## Finding the pressure that gives Si9Ge (Cm) a chosen lattice parameter b

For Si9Ge (Cm), we search for the pressure that brings the lattice parameter b to 3.859 Å, accepting any result within 0.004 Å. All runs use Tersoff in LAMMPS. Runs are available at 0, 1.5, 3 and 6 GPa and at no other settings.

The first run, at 6 GPa, gives 3.787 Å.

The value obtained so far is too low. Since pressure usually shortens the lattice parameters, the next run uses 1.5 GPa, which gives 3.838 Å.

The linear estimate from the last two runs is about -0.4 GPa. The nearest setting we can use is 0 GPa, and it gives 3.858 Å.

This is within the tolerance, so the search is complete.